This search examines 11 crystals that contain chlorine for a density of 2.079 g/cm³, with a tolerance of 0.070 g/cm³. Each candidate is calculated individually with MACE-MPA-0+D3(BJ), using MACE. For all candidates, the mean atomic mass is available in advance, as shown below.

```
candidate  structure  mean atomic mass (u)
ZrBr2Cl2          P2                 64.39
K3Na2Cl5        Immm                 34.05
SrCaPCl       P4/mmm                 48.53
Mg2BrCl3        C2/m                 39.14
NbSbCl8           P2                 49.83
Zn2NCl        Pna2_1                 45.05
GaAgCl4         C2/m                 53.23
CsClO3           R3m                 43.27
CsPbCl3         Pnma                 89.29
LiBiCl4         C2/m                 59.62
BaCSNCl       P2_1/m                 46.17
```

In earlier results for crystals that contain chlorine, the crystals with a higher mean atomic mass mostly also have a higher density. The search makes use of this.

The first calculation, for NbSbCl8, gives 2.836 g/cm³. The value is above the target. A lower mean atomic mass is therefore sought, and K3Na2Cl5 (34.05 u) is calculated next, giving 2.075 g/cm³. Accordingly, this is the crystal sought, and the search is concluded.